I ask which of 15 crystals that contain lanthanum has a density of states near the Fermi level of 0.8 states/eV per atom, within 0.1 states/eV per atom, and calculate the density of states near the Fermi level for one candidate at a time with r2SCAN in the unnamed plane-wave code. For each candidate, the table gives its mean nearest-neighbour distance from earlier calculations.

```
candidate      structure  mean nearest-neighbour distance (Å)
La3Tl         Cu3Au type                                 3.58
LaPdSn      half-Heusler                                 2.97
LaNi2SiBi           I4mm                                 2.53
LaGaGe            I4_1md                                 2.71
La2TiFeO6          Fm-3m                                 2.11
LaSi2             I4/mmm                                 2.47
LaNi                Cmcm                                 2.83
SrLaNb2O6          I-42m                                 2.16
LaZn           CsCl type                                 3.25
La2TiNiS6          Fm-3m                                 2.48
LaY                  R3m                                 3.61
LaInCu2          Heusler                                 2.97
La2AgAuSb4         P-4m2                                 3.03
LaC2              I4/mmm                                 1.74
LaBC                I4mm                                 1.80
```

Among crystals that contain lanthanum, a larger mean nearest-neighbour distance has mostly gone with a higher density of states near the Fermi level in earlier results. I let this guide which candidate to try. For LaSi2, the first candidate, the result is 0.4 states/eV per atom. That is too low, so I turn to a crystal with a larger mean nearest-neighbour distance: LaPdSn, whose mean nearest-neighbour distance is 2.97 Å. It gives 1.7 states/eV per atom. On a straight line through the last two results the target lies at a mean nearest-neighbour distance of about 2.62 Å, so I go to LaGaGe, which comes nearest among the rest at 2.71 Å. It yields 0.3 states/eV per atom. A straight line through the last two results puts the target at a mean nearest-neighbour distance of about 2.80 Å. Of the candidates left, LaNi comes nearest with 2.83 Å, and it gives 0.8 states/eV per atom. With this result the crystal matches the target, and I stop.